Which of 12 crystals that contain nitrogen has an estimated Vickers hardness of 24.29 GPa, within 0.40 GPa? We calculate the estimated Vickers hardness for one candidate at a time with LDA in CP2K 2026.2. Earlier calculations give the bulk modulus of each candidate, as listed below.

\begin{tabular}{lr}
\hline
candidate & bulk modulus (GPa) \\
\hline
Al3P2N (I-4m2) & 111 \\
Al3BP2N2 (P-4m2) & 154 \\
AlIn3N4 (P-43m) & 158 \\
AlGaInN3 (P3m1) & 176 \\
AlBN2 (P3m1) & 258 \\
Al3P2N (Imm2) & 111 \\
Al2PN (R3m) & 115 \\
AlN (wurtzite) & 203 \\
GaAlN2 (P3m1) & 202 \\
GaInN2 (P3m1) & 163 \\
In3AsPN (P3m1) & 76 \\
Ga4P3N (P-43m) & 105 \\
\hline
\end{tabular}

Among crystals that contain nitrogen, a higher bulk modulus mostly goes with a higher estimated Vickers hardness, according to earlier results. The search uses this to choose among the candidates. For the first candidate, Al3P2N (Imm2), the calculation yields an estimated Vickers hardness of 9.43 GPa. This is too low, so the next candidate has a higher bulk modulus: AlN, at 203 GPa. It gives 19.32 GPa. From a straight line through the two latest points, the target lies at a bulk modulus of about 249 GPa. Among the rest, AlBN2 with 258 GPa is closest. It returns 24.03 GPa. This meets the target of 24.29 GPa, and the search stops after three runs.